A screen of crystals of space group Pm that contain arsenic by mean nearest-neighbour distance

Which of 8 crystals of space group Pm that contain arsenic has a mean nearest-neighbour distance of 2.522 Å, within 0.020 Å? The mean nearest-neighbour distance is calculated with PET-OMAD-S in UPET, one candidate at a time. The table below lists each candidate with its mean atomic mass, which is known in advance.

| candidate | mean atomic mass (u) |
|---|---|
| Al2Ga2AsP3 | 45 |
| Nb2SbAsO10 | 39 |
| B12Bi2SbAs3P6 | 45 |
| Ga3AlAs4 | 67 |
| Ga3InAs3P | 72 |
| In4B2AsP5 | 59 |
| Al2GaInSbAs3 | 73 |
| Al2In2Sb3As | 90 |

Earlier data on crystals of space group Pm that contain arsenic show a tendency that helps here. Those with a higher mean atomic mass mostly also have a larger mean nearest-neighbour distance, and the next candidate is chosen accordingly.

The first calculation, for Al2Ga2AsP3, gives a mean nearest-neighbour distance of 2.372 Å.

Since the result lies below the target, we turn to a crystal with a higher mean atomic mass. This is In4B2AsP5, at 59 u, and it gives 2.236 Å.

This is a step in the wrong direction. For In4B2AsP5 the mean atomic mass did not predict the result well, which shows that other factors matter too. The search goes on. Since the result lies below the target, we turn to a crystal with a higher mean atomic mass. This is Al2GaInSbAs3, at 73 u, and it gives 2.520 Å.

This crystal meets the target of 2.522 Å, and the search stops after three runs.